I now ask what strain along [110] under uniaxial stress brings the volume per atom of BaMnSb2 (I4/mmm) to 31.136 Å³, allowing a tolerance of 0.020 Å³. To find out, I carried out a series of SevenNet-0 calculations in SevenNet 0.13.0. The available data are limited to the settings -1.5, -0.75, 0, +0.75 and +1.5 %.

A first calculation at 0 % yields 31.064 Å³.

The value so far is too low. Since stretching a crystal usually gives it more volume, I move to +0.75 %, which gives 31.149 Å³. At +0.75 % the result, 31.149 Å³, meets the target. The search is therefore complete after two runs.